**Exercise: choosing among crystals of space group R-3m by minimum direct gap**

Task: search 13 crystals of space group R-3m for a minimum direct gap of 0.419 eV within 0.100 eV, running PBE in VASP for one candidate at a time.

Below, formation energy for each candidate, taken from earlier calculations.

<table>
<tr><th>candidate</th><th>formation energy (eV/atom)</th></tr>
<tr><td>Sc4InN5</td><td>-1.450</td></tr>
<tr><td>CuScO2</td><td>-2.384</td></tr>
<tr><td>AuAsO2</td><td>-0.454</td></tr>
<tr><td>LiSbO2</td><td>-1.268</td></tr>
<tr><td>HfSi5N8</td><td>-0.860</td></tr>
<tr><td>CaSnS2</td><td>-1.250</td></tr>
<tr><td>YIn3N4</td><td>-0.206</td></tr>
<tr><td>AlP</td><td>-0.347</td></tr>
<tr><td>LiInF4</td><td>-2.556</td></tr>
<tr><td>NaYSe2</td><td>-1.723</td></tr>
<tr><td>Zr4HfO10</td><td>-3.407</td></tr>
<tr><td>K4PdPtF12</td><td>-2.139</td></tr>
<tr><td>NaBiO2</td><td>-1.306</td></tr>
</table>

Earlier results for crystals of space group R-3m show formation energy and minimum direct gap mostly moving in opposite directions: a higher formation energy, a smaller minimum direct gap. The next candidate is chosen accordingly.

Calculating K4PdPtF12 first yields a minimum direct gap of 1.615 eV. This is too high, so a crystal with a higher formation energy comes next: CaSnS2, with a formation energy of -1.250 eV/atom. It gives 1.268 eV. To bring the value down, we choose a higher formation energy. AuAsO2 has -0.454 eV/atom and gives 1.680 eV. The value for AuAsO2 is further off than before, against the rule of thumb. Formation energy is not all that matters, and the search continues. Since the value is too high, YIn3N4 follows, its formation energy being higher at -0.206 eV/atom. It yields 0.471 eV. This is the one looked for. It agrees with 0.419 eV within the tolerance.